The question is which biaxial strain in the (0001) plane brings the density of Ga2In2Se3S (P3m1) to 5.26 g/cm³, within 0.01 g/cm³. Calculations with PET-MAD-S 1.6+D3(BJ) in UPET 0.3.1 answer it. The available settings are -2, -1, 0, +1 and +2 %. No others can be run.

First setting: +2 %. Result: 4.97 g/cm³.

The value so far is too low. It is known that stretching a crystal usually lowers its density. This points to +1 %. The run there gave 5.04 g/cm³.

A straight line through the last two results points to roughly −2.1 %. The next run uses −2 %, the nearest setting. It yields 5.26 g/cm³.

This matches the target within the tolerance. The search ends here.